# Search among crystals that contain platinum for a given density

Among 14 crystals that contain platinum, one with a density of 11.35 g/cm³, within 0.40 g/cm³, is sought. The density is obtained with PBE in VASP, one candidate per run.

Known values of mean atomic mass for all candidates are listed here.

```
candidate             mean atomic mass (u)
PtF2 (I4_1/amd)                       77.7
PtTe2 (I4/mmm)                       150.1
CuPt6 (P6/mmm)                       176.3
PtSiGe3 (P3m1)                        88.2
TiPt5 (F-43m)                        170.5
PtS2 (fluorite)                       86.4
RbPtH6 (P6/mmm)                       35.8
NiPt4 (P6_3/mmc)                     167.8
PtSe3 (P6_3/mmc)                     108.0
Al3Pt2 (P-3m1)                        94.2
In2Pt (antifluorite)                 141.6
PtS (NiAs type)                      113.6
Pt2Te (Pmma)                         172.6
ScTl2PtN3 (P3m1)                      98.7
```

Earlier results for crystals that contain platinum show that those with a higher mean atomic mass mostly have a higher density. This guides the choice of the next candidate.

For the first candidate, Al3Pt2, the density comes out as 9.61 g/cm³. The value falls short of the target, so the search moves to a higher mean atomic mass. PtS, at 113.6 u, gives 11.19 g/cm³. The result matches the target of 11.35 g/cm³ within the tolerance, so this crystal is the one sought.